The aim was to find the biaxial strain in its plane at which the electron affinity of Mg4I5Br3 (single layer) reached 2.74 eV, within 0.02 eV. This was determined by calculations with HSE06@PBE in GPAW. Before these calculations, all structures had been relaxed using PBE. At no setting other than 0, +1.5, +3 and +4.5 % was a run possible.

At +3 %, the starting point, the result was 2.63 eV. The result fell short of the target, but one run alone did not indicate the direction. A second run at +1.5 % gave 2.52 eV.

The straight line through the two most recent results crossed the target near +4.5 %. At +4.5 %, the nearest available setting, the result was 2.74 eV. This was within the tolerance, and the search ended.

The runs described above are listed below in the order in which they were made.

```json
[
  {"strain (%)": 3, "electron affinity (eV)": 2.63},
  {"strain (%)": 1.5, "electron affinity (eV)": 2.52},
  {"strain (%)": 4.5, "electron affinity (eV)": 2.74}
]
```